Search among crystals of the ReO3 type for a given maximum zone-centre phonon frequency without LO shift

For 9 crystals of the ReO3 type, the aim is to find one with a maximum zone-centre phonon frequency without LO shift of 632.6 cm⁻¹ (tolerance 10.0 cm⁻¹). The maximum zone-centre phonon frequency without LO shift was obtained one candidate at a time, using PET-MAD-S 1.6 in UPET 0.3.1.

Values of bulk modulus known from earlier calculations are listed below for each candidate:

| candidate | bulk modulus (GPa) |
|---|---|
| ScF3 | 95.2 |
| TcO3 | 227.4 |
| WS3 | 120.3 |
| ReO3 | 255.1 |
| WO3 | 219.5 |
| WSe3 | 79.6 |
| MoO3 | 211.1 |
| InF3 | 99.6 |
| AlF3 | 129.2 |

Earlier results for crystals of the ReO3 type indicate that those with a higher bulk modulus mostly have a higher maximum zone-centre phonon frequency without LO shift, and the choice was guided by this.

The first candidate is MoO3, for which a maximum zone-centre phonon frequency without LO shift of 525.6 cm⁻¹ is obtained.

As the result is below the target, ReO3 was chosen next for its higher bulk modulus (255.1 GPa). This gives 703.4 cm⁻¹.

A straight line through the last two results puts the target at a bulk modulus of about 237.6 GPa. Of the remaining candidates, TcO3 comes nearest (227.4 GPa), and it gives 632.6 cm⁻¹.

This crystal is thus the one that was sought, found after three runs.